For NbSe2 (P-6m2), we look for the number of layers at which the work function comes to 5.50 eV, within 0.01 eV. Each run is a calculation with PBE+D3(BJ) in GPAW. Calculations are available only at the following settings: 1, 2, 3 and 5 layers.

The first run, at 5 layers, gives 5.59 eV. Since the first run already sat at one end of the range of settings and its value was too high, the remaining candidates all lie on one side of it. Of these, 3 layers comes next, and it gives 5.57 eV. The last step went the right way but not far enough, so the next run is at 1 layer, further on. It gives 5.50 eV. This is within the tolerance of the target, so the search ends here.